Determination of the biaxial strain in the (001) plane at which BaSrHfTiO6 (Pmmm) reaches a specified mean nearest-neighbour distance

At which biaxial strain in the (001) plane does the mean nearest-neighbour distance of BaSrHfTiO6 (Pmmm) come to 2.1600 Å, to within 0.0006 Å? Calculations with PET-MAD-S 1.6+D3(BJ) in UPET 0.3.1 are used to answer this. Calculations are available only at the following settings: -0.5, 0, +0.5 and +1 %.

The search begins at 0 %, where the result is 2.1558 Å.

So far the result is too low. It is known that stretching a crystal usually moves its atoms apart. The search therefore moves to +1 %, which yields 2.1622 Å.

From the last two runs, a linear estimate puts the target at about +0.66 %. Of the settings available, +0.5 % lies closest, and there the result is 2.1598 Å.

The deviation from the target is within the tolerance, and the search stops here.